Selecting from films with (110) faces that contain fluorine by ionisation energy

I wanted to find which of 9 films with (110) faces that contain fluorine has an ionisation energy of 8.541 eV, within 0.200 eV, calculating the ionisation energy for one candidate at a time with r2SCAN in VASP 6.6.1. From earlier calculations I already have the band gap for every candidate, as shown in the following table.

<table>
<tr><th>candidate</th><th>crystal structure</th><th>film</th><th>band gap (eV)</th></tr>
<tr><td>Cs2SiF6(110)</td><td>Fm-3m</td><td>12.5 Å</td><td>7.48</td></tr>
<tr><td>Cs2PtH3F3(110)</td><td>Fmm2</td><td>12.4 Å</td><td>2.90</td></tr>
<tr><td>Rb2SiF6(110)</td><td>Fm-3m</td><td>5.9 Å</td><td>7.66</td></tr>
<tr><td>Rb2NaCoF6(110)</td><td>Fm-3m</td><td>6.1 Å</td><td>1.03</td></tr>
<tr><td>Li2VO2F(110)</td><td>C2/m</td><td>7.9 Å</td><td>0.64</td></tr>
<tr><td>Cs3AlF6(110)</td><td>Fm-3m</td><td>13.0 Å</td><td>5.89</td></tr>
<tr><td>Cs2TlMoF6(110)</td><td>Fm-3m</td><td>13.5 Å</td><td>1.74</td></tr>
<tr><td>RbNaF2(110)</td><td>P4/mmm</td><td>13.2 Å</td><td>5.35</td></tr>
<tr><td>K2NaAlF6(110)</td><td>Fm-3m</td><td>8.6 Å</td><td>6.32</td></tr>
</table>

To choose among the candidates, I rely on earlier results for films with (110) faces that contain fluorine, which show that those with a larger band gap mostly have a higher ionisation energy.

My first calculation was for Cs2SiF6(110). It gave 8.176 eV. Since the value falls short of the target, I took Rb2SiF6(110), whose band gap is larger at 7.66 eV. The result was 8.455 eV. This crystal is the one I was looking for.